This section describes a search for the biaxial strain in the (001) plane that brings the in-plane stress of ZrHf2TiN4 (Cm) to 11.816 GPa, within a tolerance of 1.000 GPa. All runs used PET-MAD-S 1.6 in UPET 0.3.1. Runs could be performed only at -3, -1.5, +1.5 and +3 %.

We started at +1.5 %, which gives 6.516 GPa. At this point the value is too low. It is known that more stretching needs more tensile stress. Following this, we chose +3 %, which gives 12.368 GPa.

This is within the tolerance, so the search is complete. By interpolation between the runs, the exact value of 11.816 GPa corresponds to about +2.86 %.